Runs with PBE in CP2K 2026.2 determine at which thickness of a film with (001) faces the work function of MoGe2 (Pnma) comes to 3.981 eV, within 0.008 eV. Structures were relaxed beforehand with PBEsol. Runs are possible only at the following settings: 4.3, 8.5, 12.8 and 17.1 Å.

A first run at 12.8 Å yields 4.001 eV. This is too high, and one run does not show which way to go. A second run at 17.1 Å gives 3.979 eV. This meets the target within the tolerance. The search ends after two runs.